Sought is the crystal among 8 crystals of space group C2/m with a band gap of 0.570 eV, within 0.100 eV. The band gap is calculated one candidate at a time with r2SCAN in the unnamed plane-wave code.

Values of mean nearest-neighbour distance already calculated for the candidates are collected in the following table.

| candidate | mean nearest-neighbour distance (Å) |
|---|---|
| Mg6TeSe5 | 2.7095 |
| SrC2 | 1.7543 |
| Al6PtRu5 | 2.5664 |
| AlWSe4 | 2.4506 |
| LiInO | 2.0128 |
| SiGeSn2O8 | 1.8701 |
| CoRu5Sn6 | 2.6629 |
| Li2V2MnFeO8 | 1.7915 |

Among crystals of space group C2/m, a larger mean nearest-neighbour distance has mostly been found together with a smaller band gap in earlier calculations, and the search is guided accordingly.

A band gap of 0.000 eV is obtained for LiInO, the first candidate. Too low. A smaller mean nearest-neighbour distance is chosen next, that of Li2V2MnFeO8 (1.7915 Å), which yields 0.611 eV. The crystal sought is thus identified after two runs.